For Zr3HfO8 (I-42m), I need the pressure that brings the volume per atom to 11.28 Å³, within 0.04 Å³. The runs use SevenNet-l3i5+D3(BJ) in SevenNet. My choice is limited to 0, 3, 6 and 12 GPa.

First run, at 0 GPa: 11.38 Å³.

So far the result is too high. I know that pressure lowers the volume per atom. That points to 6 GPa, and there I got 11.02 Å³.

Drawing a straight line through the last two results, I expect the target at about 1.7 GPa. At 3 GPa, the nearest setting, the result is 11.19 Å³.

There is no setting to report. The target sits between the results for the adjacent settings 0 GPa and 3 GPa, and neither is close enough. Of the two, 3 GPa is closer (11.19 Å³). On a straight line between them, 11.28 Å³ corresponds to about 1.6 GPa.

For reference, I list the runs above in chronological order.

\begin{tabular}{lr}
\hline
pressure (GPa) & volume per atom (Å³) \\
\hline
0 & 11.38 \\
6 & 11.02 \\
3 & 11.19 \\
\hline
\end{tabular}